Biaxial strain in its plane required for a target minimum direct gap of In6Se5S (single layer)

Calculations with PBE in GPAW determine the biaxial strain in its plane at which the minimum direct gap of In6Se5S (single layer) comes to 1.83 eV, within 0.03 eV. The crystal structures were relaxed beforehand with r2SCAN. The choice of setting is restricted to -1, 0, +1 and +2 %.

The first run, at +2 %, gives 1.28 eV. With the first run at an extreme setting giving too low a value, the search can continue on one side only. It continues with 0 %, which gives 1.63 eV. The last two runs, joined by a straight line, reach the target at about -1.1 %. The run at -1 %, the nearest setting, yields 1.82 eV. This meets the target within the tolerance, and no further runs are needed.